The aim is to find the strain along [11-20] under uniaxial stress at which Al2GaInO6 (R3) has a transverse strain of 0.21 %, to within 0.05 %. The runs use PET-OMAD-S+D3(BJ) in UPET. Keep in mind that runs are restricted to -1.6, -0.8, +0.8 and +1.6 %.

Run one is at +1.6 % and yields -0.45 %. So far the result is too low. We know that a crystal that is stretched in one direction usually shrinks across it. That points to +0.8 %, which gives -0.23 %.

Drawing a straight line through the last two results gives roughly -0.80 %. The nearest setting we can use is -0.8 %, and it gives 0.24 %. Good enough. The search is finished.

Below is a summary of the runs, in the sequence they were carried out.

```
strain (%)  transverse strain (%)
1.6                         -0.45
0.8                         -0.23
-0.8                         0.24
```